The aim is to find the share of P replaced by As at which the median optical transition energy of MgP4 (P2_1/c) reaches 4.331 eV within 0.060 eV. Each run uses SCAN+rVV10 in VASP. Before these calculations, the structures were relaxed with HSE06. Only the settings 0, 12.5, 50, 75 and 100 % are available for calculation.

The first run, at 75 %, gives 4.048 eV.

The result is below the target. A second run at 50 % is needed to find the direction. It gives 4.354 eV.

The deviation from 4.331 eV is within the tolerance. In total, the search took two runs.

Interpolation between the runs puts exactly 4.331 eV at about 51.9 %.